Among 14 crystals that contain aluminium, a crystal with an elastic constant C11 of 444.62 GPa is sought, with a tolerance of 10.00 GPa. Each candidate is calculated in turn, using PBEsol in the unnamed code.

For each candidate, the formation energy is available from earlier calculations. The table that follows gives these values.

```
candidate,formation energy (eV/atom)
Al3CoRh (P3m1),-0.62
AlNiCu2 (F-43m),-0.28
ZrHfAlN3 (I4mm),-1.56
Al3Mo (I4/mmm),-0.25
Al4CoIr2 (R-3m),-0.73
Al2Ga3BN6 (P3m1),-0.86
AlCd2AuSe4 (I-42m),-0.50
Hf2AlPt2Sb (I-42d),-0.99
AlAgSiTe4 (I-4),-0.19
Y6Al2C (Fm-3m),-0.35
Na2AlGaS4 (I-4),-1.10
TaAl2Cu (P4/mmm),-0.26
Ti2TaAl5 (P4/mmm),-0.36
Al2Ir (P-62m),-0.75
```

The choice of candidates rests on earlier results for crystals that contain aluminium. In these, the elastic constant C11 is mostly lower where the formation energy is higher.

The first candidate, AlCd2AuSe4, gives 74.19 GPa. A result that is too low calls for a lower formation energy. The candidate ZrHfAlN3 has −1.56 eV/atom. It yields 520.27 GPa. Since the result is too high, Na2AlGaS4 is chosen next for its higher formation energy of −1.10 eV/atom. It yields 80.66 GPa. The three runs did not yield a crystal that meets the target of 444.62 GPa. On the basis of the results and the search rule, such a crystal would have a formation energy between −1.56 eV/atom and −1.10 eV/atom. There is no remaining candidate in that range. The closest value obtained was 520.27 GPa, for ZrHfAlN3.